Strain along [1-100] under uniaxial stress needed to reach a target effective electron mass in CdSnS2 (R3m)

At which strain along [1-100] under uniaxial stress does the effective electron mass of CdSnS2 (R3m) reach 0.64 mₑ, within 0.01 mₑ? This is answered here by calculations with PBE+D3(BJ) in VASP. Keep in mind that runs exist only for -1.5, -0.75, 0, +0.75 and +1.5 %, so the answer must be one of these settings.

At 0 %, the starting point, the result is 0.57 mₑ. Since the result is too low and a single run gives no direction, the next calculation is at -0.75 %. The result is 0.54 mₑ. Drawing a straight line through the last two points gives about +1.75 % for the target. The nearest setting we can use is +1.5 %. It gives 0.63 mₑ. This is close enough to 0.64 mₑ to stop, after three runs in total.

The table below lists every run described above, in the order in which it was carried out.

| strain (%) | electron mass (mₑ) |
|---|---|
| 0 | 0.57 |
| -0.75 | 0.54 |
| 1.5 | 0.63 |